From a set of 12 films with (110) faces, a crystal with an ionisation energy of 6.482 eV, allowing a deviation of 0.100 eV, is to be found. Each candidate is calculated individually in VASP 6.6.1 at the HSE06 level. Relaxed structures from LDA served as input for the calculations reported here. Values of band gap from earlier calculations are given for each candidate in the following table.

```
candidate,crystal structure,film,band gap (eV)
CuAsN2(110),I-42d,9.6 Å,0.520
Cs2NaScF6(110),Fm-3m,12.1 Å,7.792
LuYN2(110),P4/mmm,9.5 Å,1.137
GaSb(110),zinc blende,10.7 Å,1.028
GaAs(110),Pa-3,9.7 Å,0.934
BeSe(110),zinc blende,3.6 Å,4.396
GaCuSe2(110),I-42d,7.8 Å,2.200
TiO2(110),I4_1/amd,4.0 Å,3.439
InCuTe2(110),I-42d,4.3 Å,1.753
Zn2Ge2BiAs3(110),–,"8 Å, Bi at the surface",0.622
Ga2S3(110),Imm2,13.7 Å,3.497
ScInN2(110),P4/mmm,4.5 Å,0.820
```

Among films with (110) faces, earlier results show that the ionisation energy is mostly higher where the band gap is larger. The candidates are chosen with this in mind. As the first candidate, Ga2S3(110) is calculated, and its ionisation energy comes out as 7.107 eV. This result is above the target, so a crystal with a smaller band gap is taken next: GaCuSe2(110), whose band gap is 2.200 eV. It gives 5.769 eV. A linear estimate from the last two results places the target near a band gap of 2.891 eV. The closest remaining candidate is TiO2(110), at 3.439 eV, which yields 6.974 eV. The search was ended at this stage. According to the guiding rule and the values computed so far, a band gap between 2.200 eV and 3.439 eV would be required. None of the untried candidates has a band gap in that range. The closest value, 6.974 eV, was obtained for TiO2(110).